### Screening crystals with the rutile structure for a crystal with a given maximum zone-centre phonon frequency without LO shift

Among 8 crystals with the rutile structure, we look for a maximum zone-centre phonon frequency without LO shift of 766 cm⁻¹, within 20 cm⁻¹, by computing one candidate at a time with r2SCAN in VASP.

The following table collects the volume per atom of each candidate as obtained in earlier calculations.

| candidate | volume per atom (Å³) |
|---|---|
| RuO2 | 10.427 |
| PbO2 | 14.184 |
| GeO2 | 9.346 |
| RuSe2 | 20.313 |
| PdF2 | 13.476 |
| Rb2O | 30.339 |
| IrS2 | 17.662 |
| SiO2 | 7.796 |

The choice of candidates follows a trend seen in earlier results for crystals with the rutile structure. In these, a larger volume per atom usually comes with a lower maximum zone-centre phonon frequency without LO shift.

The search begins with SiO2, which yields 958 cm⁻¹.

The result lies above the target, which points to PdF2 with its larger volume per atom of 13.476 Å³. It yields 423 cm⁻¹.

A straight line through the last two results puts the target at a volume per atom of about 9.834 Å³. Of the remaining candidates, GeO2 comes closest (9.346 Å³) and gives 853 cm⁻¹.

From a straight line through the two most recent results, the target corresponds to a volume per atom of about 10.182 Å³. The closest remaining crystal is RuO2 (10.427 Å³), with a result of 711 cm⁻¹.

The results to date and the search rule narrow the volume per atom of the wanted crystal to the range from 9.346 Å³ to 10.427 Å³. No candidate that we have not yet tried falls within it, so the search stops after four runs. The closest value comes from RuO2, at 711 cm⁻¹.